Finding a crystal with a chosen minimum direct gap among crystals that contain bismuth

PBE calculations in GPAW 26.7.0, one candidate at a time, are used to find which of 14 crystals that contain bismuth has a minimum direct gap of 0.623 eV to within 0.060 eV. All geometries come from a prior relaxation with rev-vdW-DF2. Each candidate's mean atomic mass is known in advance, as follows:

```
candidate            mean atomic mass (u)
AuBiNCl (R3m)                         114
GeBiSb3Te7 (P3m1)                     128
CuBiNCl (R3m)                          80
GeBi2Sb2Te7 (P-3m1)                   136
Bi2TeO2 (R3m)                         116
AgBiNCl (R3m)                          92
WSiBi2O8 (Pm)                          63
LiBiO2 (P4mm)                          62
Sn2BiSb3Te8 (Cm)                      131
SnBiSbTe4 (P2_1/m)                    137
GeBiSbTe4 (Pm)                        131
Bi2TeSe2 (R-3m)                       141
TaPb2BiO6 (Pmm2)                       90
GeBi4Te7 (P-3m1)                      150
```

The choice of candidates follows a trend seen earlier for crystals that contain bismuth. Those with a higher mean atomic mass mostly have a smaller minimum direct gap.

First candidate: LiBiO2, minimum direct gap 1.692 eV. Above target. Next is AuBiNCl, with a higher mean atomic mass of 114 u: 0.624 eV. That is within the tolerance around the target of 0.623 eV, so this crystal is the answer. The search took two runs.